# Setting the band gap of Ga3AlAs4 (Amm2) by pressure

For Ga3AlAs4 (Amm2), which pressure gives a band gap of 0.992 eV within 0.030 eV? Calculations with PBE in GPAW answer this. The run grid is fixed at 0, 2, 4, 6 and 8 GPa. Points between these settings cannot be run.

We begin at 0 GPa and get 0.439 eV.

Too low on the first run, which used an end setting. The remaining settings all lie on one side. Next: 2 GPa. Result: 0.641 eV.

By a straight line through the last two results, the target lies at about 5.5 GPa. Closest setting: 6 GPa. It gives 0.981 eV.

The result is close enough to 0.992 eV. The search ends here, after three runs.